Target lattice parameter a of TiO2 (C2/m): search over share of O replaced by N

Sought: the share of O replaced by N that gives TiO2 (C2/m) a lattice parameter a of 12.2008 Å, within 0.0007 Å. All runs were made with r2SCAN in the unnamed plane-wave code. No settings other than 0, 3.12, 6.25 and 12.5 % were considered in the calculations.

The search is started at 3.12 %, where 12.1908 Å is obtained.

The value is too low. Since one run does not show which way to go, a second run is made at 12.5 %. It gives 12.2010 Å. This value lies within the tolerance, so the search was concluded after two runs.